For CuScO2 (R-3m), the share of Sc replaced by In is varied until the lattice parameter c reaches 6.080 Å within 0.006 Å, with each run calculated by LDA+U in the unnamed plane-wave code. At settings other than 0, 33.3, 66.7 and 100 %, no runs could be done.

At 0 %, the first calculation gives 5.953 Å. With the first run at the limit of the range and its value too low, only the settings on the far side were left to try. 66.7 % came next and gave 6.044 Å. A straight line through the last two runs reaches the target at about 93 %. The nearest available setting is 100 %, which gives 6.077 Å. This meets the target within the tolerance, which ended the search.